The goal is to find, among 9 crystals of space group R-3m, one with a minimum direct gap of 1.30 eV to within 0.09 eV. We compute the minimum direct gap candidate by candidate, using LDA in GPAW. Before any of these calculations, the crystal structures had been relaxed with r2SCAN+D3(BJ), which is another method. Each candidate comes with a known mean atomic mass:

| candidate | mean atomic mass (u) |
|---|---|
| AlTe | 77.29 |
| ZnTe | 96.49 |
| MgTe | 75.95 |
| BeTe | 68.31 |
| Bi2S3 | 102.83 |
| CdCl2 | 61.10 |
| HfSe2 | 112.14 |
| BS | 21.44 |
| BSe | 44.89 |

Because earlier results for crystals of space group R-3m show a higher mean atomic mass mostly paired with a smaller minimum direct gap, the mean atomic mass guides which candidate to try.

The search opens with BeTe, with a minimum direct gap of 2.57 eV. The value is too high. A crystal with a higher mean atomic mass is taken next, Bi2S3 (102.83 u), and gives 0.58 eV. From a straight line through the last two results, we'd want a mean atomic mass around 90.34 u. That points to ZnTe (96.49 u), with a result of 0.78 eV. A linear estimate from the last two results suggests a mean atomic mass of roughly 80.01 u. The nearest remaining candidate is AlTe, with 77.29 u, and it gives 1.29 eV. That matches 1.30 eV, so the search ends here after four runs.